GaAlN2 (P3m1): strain along [1-100] under uniaxial stress required for a given uniaxial stress

The aim was to find the strain along [1-100] under uniaxial stress at which the uniaxial stress of GaAlN2 (P3m1) reached -3.3 GPa, within 0.6 GPa. This was determined by calculations with PET-MAD-S 1.6 in UPET 0.3.1. At no setting other than -2, -1, +1 and +2 % was a run possible.

The first run, at +2 %, gave 6.0 GPa.

The result up to this point was too high. Because more stretching needs more tensile stress, the setting was changed to -1 %. This gave -3.2 GPa.

The target of -3.3 GPa was thereby met within the tolerance, and the search ended after two runs.